Here, r2SCAN+rVV10 calculations in VASP locate the share of Sn replaced by Si that gives SnS2 (CdI2 type) a gap between filled and empty levels of 1.705 eV to within 0.001 eV. Only the settings 0, 5.56, 11.11 and 16.67 % are available for this search.

Starting at 0 %, the calculation gives 1.742 eV. The first result, from a setting at the end of the range, lies above the target. The remaining settings all lie on one side, and the search picks 5.56 % from them. This run returns 1.705 eV. This meets the target of 1.705 eV within the tolerance, so no further run follows.